We are looking for a crystal among 13 crystals that contain sulfur whose density is 5.503 g/cm³ to within 0.100 g/cm³. The density is calculated for one candidate after another, using PBE in VASP. We do not need to calculate the mean atomic mass, because it is already known for all candidates, and the table lists it.

```
candidate        mean atomic mass (u)
ScSiS4 (P6/mmm)                 33.55
BaS4 (P4/mmm)                   53.11
PbS5 (F-43m)                    61.25
ScGa5S (F-43m)                  60.80
SbS3 (Fm-3m)                    54.48
Li3S2 (R-3m)                    16.99
Mg4S (P-3m1)                    25.86
Ge3S (P6_322)                   62.49
CdS (Fdd2)                      72.23
Be3CdS2 (Pc)                    33.93
ZnCd2S3 (I-4m2)                 64.40
Hf5S3 (P6/mmm)                 123.58
Cd2HgS3 (P3m1)                  86.93
```

Our choice was guided by earlier results for crystals that contain sulfur, which show that those with a higher mean atomic mass mostly also have a higher density.

The calculation for Li3S2, the first candidate, gives 1.397 g/cm³. That lies below the target, so we move to CdS, which has a higher mean atomic mass of 72.23 u. The calculation gives 5.085 g/cm³. The last two results define a straight line, which meets the target at a mean atomic mass of about 78.49 u. Of the remaining candidates, Cd2HgS3 with 86.93 u is nearest to this, and it gives 5.466 g/cm³. This crystal is therefore the one we set out to find, with 5.503 g/cm³ as the target, and no further candidates needed checking.